Which of 8 films that contain tellurium has an electron affinity of 3.534 eV, within 0.020 eV? We calculate the electron affinity with PW91 in SIESTA 5.4.2, one candidate at a time.

From earlier calculations, each candidate has a known band gap. The table collects them.

```json
[
  {"candidate": "MgTe(11-20)", "crystal structure": "wurtzite", "film": "16.0 Å", "band gap (eV)": 2.6},
  {"candidate": "Zn3TeS2(10-10)", "crystal structure": "–", "film": "10 Å, Te at the surface", "band gap (eV)": 0.9},
  {"candidate": "Mg2TeSe(11-20)", "crystal structure": "–", "film": "9 Å, Se at the surface", "band gap (eV)": 2.7},
  {"candidate": "Mg2TeS(11-20)", "crystal structure": "–", "film": "9 Å, S at the surface", "band gap (eV)": 2.8},
  {"candidate": "ZnCdTe2(11-20)", "crystal structure": "R3m", "film": "6.8 Å", "band gap (eV)": 1.7},
  {"candidate": "CdHgTeSe(11-20)", "crystal structure": "R3m", "film": "6.8 Å", "band gap (eV)": 1.3},
  {"candidate": "Mg2Zn2TeSe3(11-20)", "crystal structure": "–", "film": "8 Å, Te at the surface", "band gap (eV)": 2.2},
  {"candidate": "MgZnTe2(100)", "crystal structure": "Pmn2_1", "film": "6.7 Å", "band gap (eV)": 2.5}
]
```

Among films that contain tellurium, a larger band gap mostly goes with a smaller electron affinity, according to earlier results. That helps us pick the next candidate.

First up is Mg2TeS(11-20), with an electron affinity of 3.222 eV.

That is too low. So next we pick a crystal with a smaller band gap: Mg2Zn2TeSe3(11-20), at 2.2 eV. It gives 3.533 eV.

So the search ends here, after two runs. This is the crystal we wanted.